To find the share of Al replaced by Ga at which the density of Al2AsP (Pmn2_1) comes to 3.471 g/cm³ (within 0.090 g/cm³), I did a series of PET-OMAD-S calculations with UPET. For the setting itself, the options are limited to 0, 25, 50, 75 and 100 %.

Starting at 75 %, the calculation gave 4.339 g/cm³. The value was above the target, so I added a run at 100 % to see the direction. That gave 4.771 g/cm³.

From a linear estimate through the last two runs, the target should be at about 25 %. At 25 %, the nearest available setting, the result was 3.488 g/cm³. That was close enough, so the search ended after three runs.